The aim was to find which of 11 crystals that contain rubidium had a band gap of 2.19 eV, within 0.20 eV. The band gap was calculated with HSE06@PBE in GPAW 26.7.0 for one candidate at a time. The crystal structures had been relaxed beforehand with PBEsol. Values of the mean atomic mass, already known for every candidate, are given in the table below.

| candidate | structure | mean atomic mass (u) |
|---|---|---|
| RbAu3PI | P3m1 | 139.04 |
| RbO3F | R3m | 30.49 |
| RbKAlAgF6 | F-43m | 37.34 |
| Rb2NaYCl6 | Fm-3m | 49.55 |
| RbNaBr2 | P4/mmm | 67.07 |
| CsRbO | half-Heusler | 78.13 |
| Rb2Zr2O5 | P4/mmm | 48.15 |
| RbAg3Br4 | Pm-3m | 91.09 |
| CsRbCa2Cl6 | P4/mmm | 51.12 |
| RbCdH2I3O | Cc | 74.57 |
| RbAg3IBrCl2 | P4/mmm | 85.85 |

Earlier results for crystals that contain rubidium showed that those with a higher mean atomic mass mostly had a smaller band gap, and this guided the choice of candidates.

RbO3F was calculated first, and its band gap was found to be 4.99 eV.

To lower the result, a candidate with a higher mean atomic mass was selected, namely RbCdH2I3O (74.57 u). It gave 3.63 eV.

Being too high, the result led to the choice of RbAg3Br4, a crystal with a higher mean atomic mass of 91.09 u, which yielded 2.07 eV.

With this result the search was complete, as the crystal met the target.